We seek the biaxial strain in the (001) plane at which BaTiO3 (cubic perovskite) has a volume per atom of 12.652 Å³, to within 0.010 Å³, and determine it with rigid-ion Morse calculations in LAMMPS. We are restricted to the settings -2.4, -1.6, -0.8 and 0 %, since these are the only ones for which calculations can be run.

The search starts at 0 %, where the calculation gives 12.825 Å³.

It helps here to recall that stretching a crystal usually gives it more volume. The value obtained so far is too high, so the next run uses -0.8 %, on the side this indicates, and yields 12.739 Å³.

A straight line through the last two runs reaches the target at about -1.61 %. The nearest setting available is -1.6 %, which gives 12.659 Å³.

That is within the tolerance, and the search stops here.